The task here is to find the strain along [0001] under uniaxial stress at which the volume per atom of SiC (P6_3mc) comes to 10.67 Å³, within 0.02 Å³. We answer it by calculation with non-SCC DFTB in DFTB+. Only a discrete set of settings can be examined here, namely -1.5, 0, +1.5 and +3 %.

At 0 %, the starting point, the result is 10.54 Å³.
The value so far is too low. Since stretching a crystal usually gives it more volume, the next setting lies on the side that corrects this, and it is +1.5 %. It gives 10.68 Å³.
The result meets the target of 10.67 Å³ within the tolerance, which ends the search after two runs.